Finding the thickness of a film with (11-20) faces at which InAlN2 (P3m1) has a given electron affinity

The task is to find the thickness of a film with (11-20) faces at which InAlN2 (P3m1) has an electron affinity of 4.003 eV. A deviation of 0.008 eV is allowed. Each run is a calculation with HSE06@PBE, done in GPAW. The crystal structures were relaxed beforehand with PBEsol. Calculations are available only at 5, 6.6, 8.3 and 9.9 Å.

First, a run at 8.3 Å. This gives 4.025 eV. This is too high. One run does not show which way to go. So a second run is made at 6.6 Å. It gives 4.027 eV. We moved away from the target. We turn around and try 9.9 Å. The result is 4.005 eV. This meets the target of 4.003 eV within the tolerance. The search took three runs.